### How share of Se replaced by S controls the lattice parameter a of ZrHfSe4 (single layer)

Calculations in VASP with PBEsol are used here. They should find the share of Se replaced by S at which ZrHfSe4 (single layer) reaches a lattice parameter a of 3.6386 Å, within 0.0060 Å. We may pick from 0, 37.5, 62.5, 75 and 100 %. No other setting can be run.

The search begins at 62.5 %, with a result of 3.6555 Å.

Above target. To learn which way to move, a second run is made at 100 %. It gives 3.6120 Å.

By a straight line through the last two points, the target lies at about 77 %. The run at 75 %, the nearest setting, gives 3.6399 Å.

Close enough. The target of 3.6386 Å is reached, and the search ends after three runs.